A search among crystals of space group R-3 for a specified band gap

Among 13 crystals of space group R-3, a crystal with a band gap of 3.1 eV, within 0.2 eV, is sought. The candidates are calculated individually with r2SCAN in VASP. Prior to these calculations, all structures were relaxed using PBEsol.

Each candidate is listed below together with its known mean atomic mass.

\begin{tabular}{lr}
\hline
candidate & mean atomic mass (u) \\
\hline
Mo6SbTe8 & 115 \\
Li8SnO6 & 18 \\
Sr2TaBiO6 & 66 \\
Pd3PtSe8 & 96 \\
Mo6SbS8 & 64 \\
Li16Ta2N8O & 22 \\
Mo6SbSe8 & 89 \\
La4Hf3O12 & 68 \\
Bi2TeO6 & 71 \\
ScGaBi2O6 & 63 \\
Ba2Zr2Ti3O12 & 42 \\
La2ZrZnO6 & 53 \\
Cr2S3 & 40 \\
\hline
\end{tabular}

Earlier results for crystals of space group R-3 show that those with a higher mean atomic mass mostly have a smaller band gap. This relation guides the choice of the next candidate.

The first candidate is Sr2TaBiO6, with a band gap of 2.8 eV. The value lies below the target. Moving to a lower mean atomic mass, the next choice is ScGaBi2O6 (mean atomic mass: 63 u), with the result 3.1 eV. This is the crystal that was sought, and the search ends here.